**Solution: tuning the density of NiGe (Pnma) through the biaxial strain in the (001) plane**

Here I determine the biaxial strain in the (001) plane at which NiGe (Pnma) reaches a density of 8.325 g/cm³, within 0.007 g/cm³, by calculation with PET-OMAD-S in UPET. The settings available to me are -0.8, 0, +0.8 and +1.6 %, and nothing in between.

A first run at -0.8 % yields 8.368 g/cm³. With the value too high, I use the fact that stretching a crystal usually lowers its density and pick 0 % next. This gives 8.321 g/cm³. That is close enough to the target of 8.325 g/cm³, and I stop. For exactly 8.325 g/cm³, interpolation between my runs gives about -0.068 %.